**Search for the biaxial strain in the (0001) plane that gives SiC (wurtzite) a target density**

The search concerns SiC (wurtzite): which biaxial strain in the (0001) plane gives a density of 3.120 g/cm³, within 0.007 g/cm³? It is carried out with PET-OMat-S in UPET. Only the settings -0.8, 0, +0.8 and +1.6 % can be used for runs.

First, 0 % is tried, giving 3.170 g/cm³. The value so far is too high. Since stretching a crystal usually lowers its density, +0.8 % was run next. It gave 3.123 g/cm³. With this, the target of 3.120 g/cm³ is matched within the tolerance. The search ends here.